At what biaxial strain in the (001) plane is the minimum optical phonon frequency of CaF2 (fluorite) equal to 243.08 cm⁻¹, within 1.00 cm⁻¹? PBE calculations in VASP 6.6.1 give the answer. Runs are possible only at the following settings: -1, 0, +1 and +2 %.

First run: 0 %, result 233.60 cm⁻¹. The value is below the target. With one run the direction is unknown, so a second run follows at +2 %. It gives 213.54 cm⁻¹. The last two results, joined by a straight line, hit the target at about -0.9 %. A run at -1 %, the nearest setting, gives 242.99 cm⁻¹. The result lies within the tolerance, so no further run is needed.